To find which of 10 crystals of the Cu3Au type reaches a shear modulus of 58 GPa within 1 GPa, the candidates are calculated one by one with MACE-MPA-0 in MACE 0.3.16. For each candidate, the mean nearest-neighbour distance is already known from earlier calculations and is given in the following table.

```
candidate  mean nearest-neighbour distance (Å)
Au3Pd                                     2.91
PdPt3                                     2.80
LaIn3                                     3.39
Ag3Pd                                     2.90
TiPt3                                     2.79
TaAg3                                     2.95
YZr3                                      3.28
La3Al                                     3.52
Cu3Pd                                     2.63
Fe3Si                                     2.52
```

As earlier results for crystals of the Cu3Au type show, those with a larger mean nearest-neighbour distance tend to have a lower shear modulus, which serves as a guide in choosing candidates.

The first candidate is TiPt3, with a shear modulus of 112 GPa.

The result is too high, so the next candidate should have a larger mean nearest-neighbour distance: La3Al, at 3.52 Å, which gives 24 GPa.

A straight line through the last two results puts the target at a mean nearest-neighbour distance of about 3.24 Å. Of the candidates left, YZr3 comes nearest at 3.28 Å, and it gives 32 GPa.

Since the value is too low, a crystal with a smaller mean nearest-neighbour distance is chosen next. This is TaAg3, with 2.95 Å, and it gives 33 GPa.

Next comes PdPt3, chosen for its smaller mean nearest-neighbour distance of 2.80 Å because the last result was too low, and it yields 58 GPa.

Since the result is close enough to the target of 58 GPa, this is the crystal sought, found after five runs.